Goal: among 14 crystals of space group I-4m2, one with an elastic constant C33 of 174.2 GPa, within 10.0 GPa. I run MACE-MPA-0 in MACE on the candidates one after the other.

Earlier calculations give the following formation energies for the candidates:

```
candidate   formation energy (eV/atom)
In3SbAs2                         -0.19
ZnGaCuIr                         -0.23
TiSiO4                           -2.93
Cd3Te2S                          -0.52
Ge4Pb                             0.14
TiMoN                            -0.86
SrMnCoAs2                        -0.61
YTi2TaO8                         -3.15
ZrHfO4                           -3.62
HfTiSiGeO8                       -2.83
Al3SbAs2                         -0.35
SrTaNiAs2                        -0.65
Si2Ge3Sn                          0.07
TaNbAl2O8                        -2.91
```

I go by a trend among crystals of space group I-4m2: a higher formation energy usually comes with a lower elastic constant C33.

The first candidate is Si2Ge3Sn, and its elastic constant C33 comes out as 86.4 GPa.

That falls short, so I went to a lower formation energy with TiMoN (-0.86 eV/atom): 173.7 GPa.

This is within tolerance, so the search ends here after two runs.